Among 8 films that contain arsenic, we look for an ionisation energy of 5.28 eV within 0.06 eV, calculating one candidate after another with vdW-DF in SIESTA. The crystal structures had been relaxed with PBE before these calculations.

For each candidate, the band gap is known from earlier calculations and is shown below.

\begin{tabular}{lrrr}
\hline
candidate & crystal structure & film & band gap (eV) \\
\hline
Al5As2N3(100) & I-4m2 & 3.5 Å & 0.4 \\
Ga2In3As4P(11-20) & R3m & 4.2 Å & 1.7 \\
Al6Ga4Sb5As5(100) & – & 8 Å, Sb at the surface & 0.8 \\
Al6Ga4As5P5(100) & – & 8 Å, P at the surface & 1.4 \\
AlGa4As5(010) & Cm & 6.1 Å & 0.5 \\
Al3Ga2As5(100) & – & 8 Å, As at the surface & 1.4 \\
PbSbAsO6(11-20) & P312 & 7.8 Å & 2.4 \\
Li3As(110) & Fm-3m & 19.5 Å & 1.3 \\
\hline
\end{tabular}

The choice is guided by earlier results for films that contain arsenic: where the band gap is larger, the ionisation energy is mostly higher as well.

The first candidate is PbSbAsO6(11-20), and its ionisation energy comes out as 7.22 eV.

The result exceeds the target. We move to a smaller band gap and take Li3As(110) (1.3 eV), which yields 3.83 eV.

A linear estimate from the last two results gives a band gap of about 1.8 eV. The closest remaining candidate is Ga2In3As4P(11-20), at 1.7 eV, which yields 5.24 eV.

This crystal falls within the tolerance and is therefore the match. The search took three runs.